The band gap of VCu3S4 (P-43m) is calculated at several values of strain along [001] under uniaxial stress with HSE06 in Quantum ESPRESSO 7.5, until it reaches 2.01 eV to within 0.01 eV. The geometries come from an earlier relaxation with PBEsol. The settings open to calculation are limited to 0, +1.2, +2.4 and +3.6 %.

Starting at 0 %, the result is 2.05 eV. With the first result too high at an end of the range, only one side of the settings was left to try. Setting +1.2 % came next and yielded 2.01 eV. This lies within the tolerance, so the search ends here.